To find which of 13 crystals of two elements has a refractive index of 3.382 within 0.040, candidates are calculated one at a time with LDA in Quantum ESPRESSO 7.5. All structures used here had previously been relaxed with PBE. The table below lists the minimum direct gap of every candidate, taken from earlier calculations.

```
candidate,structure,minimum direct gap (eV)
TiO2,P4_2/mnm,1.8
BN,zinc blende,8.7
B6Sb,R-3m,2.3
HfO2,P4_2/mnm,3.8
AlN,zinc blende,4.0
LiBr,wurtzite,4.5
GaP,zinc blende,1.4
LiI,wurtzite,4.1
La2O3,P-3m1,3.8
AgCl,rock salt,2.7
AlP,zinc blende,2.9
SiO2,rutile,5.0
GaN,zinc blende,1.6
```

In earlier results for crystals of two elements, minimum direct gap and refractive index have mostly moved in opposite directions, a larger minimum direct gap going with a lower refractive index. This helps decide which candidate to try.

For the first candidate, AgCl, the result is 2.321.

That is too low, so a crystal with a smaller minimum direct gap comes next: GaP, whose minimum direct gap is 1.4 eV. It gives 3.370.

This is the crystal the search was looking for, found after two runs.